Matching a target mean nearest-neighbour distance in NiS (NiAs type) by varying the biaxial strain in the (0001) plane

The mean nearest-neighbour distance of NiS (NiAs type) is to be brought to 2.3485 Å, within 0.0010 Å. The required biaxial strain in the (0001) plane is found by runs with r2SCAN, done in VASP 6.6.1. Calculations can be carried out at -2.25, -1.5, -0.75 and 0 %, and at no other settings.

First, 0 % is tried. It gives 2.3623 Å.

The present value is too high. The side to search is set by a known relation: stretching a crystal usually moves its atoms apart. Accordingly -0.75 % is used. It yields 2.3554 Å.

By a linear estimate, about -1.50 % is needed. This is rounded to -1.5 %. There, 2.3488 Å is obtained.

This lies within the tolerance of the target. The search is finished after three runs.